We seek the thickness of a film with (010) faces at which Ta2MoCN2 (Amm2) has a density of states near the Fermi level of 0.895 states/eV per atom, within 0.030 states/eV per atom. The answer comes from r2SCAN calculations in GPAW. The available settings are 4.5, 9.1, 13.6 and 18.2 Å. No others can be used.

At 13.6 Å, the first run yields 0.392 states/eV per atom. This lies below the target. To learn which way to go, a second run follows at 9.1 Å. It yields 0.512 states/eV per atom. The value moved the right way but has not reached the target. We continue to 4.5 Å. It yields 0.899 states/eV per atom. This meets the target of 0.895 states/eV per atom within the tolerance. The search ends after three runs.